### Screening crystals that contain gallium by elastic constant C11

Among 10 crystals that contain gallium, the aim was to find one whose elastic constant C11 is 134.87 GPa, give or take 8.00 GPa. Each candidate was calculated in turn with PET-OMat-S, using UPET. Earlier calculations already give us the formation energy for every candidate, listed here:

| candidate | structure | formation energy (eV/atom) |
|---|---|---|
| Ta2Ga3 | P4/m | −0.14 |
| YSc2Ga2N5 | R3m | −1.09 |
| Ga2Fe9Si | I4/mmm | −0.16 |
| Al2GaIn2Sb5 | R3m | −0.11 |
| GaAuPd2 | P4_2/mmc | −0.42 |
| GaNiSn | I4mm | −0.03 |
| AlGa2BAs4 | R3m | −0.14 |
| Ga7InSb8 | F-43m | −0.13 |
| Mg2GaTl | F-43m | 0.03 |
| Y2GaN3 | I4/mmm | −1.08 |

For crystals that contain gallium, previous results suggest that where the formation energy is higher, the elastic constant C11 is mostly lower. I let that guide the search.

I started with Y2GaN3, which came out at 274.57 GPa. With the result too high, I turned to GaAuPd2, which has a higher formation energy (−0.42 eV/atom), and obtained 140.35 GPa. So this is the crystal in question, and the search ended after two runs.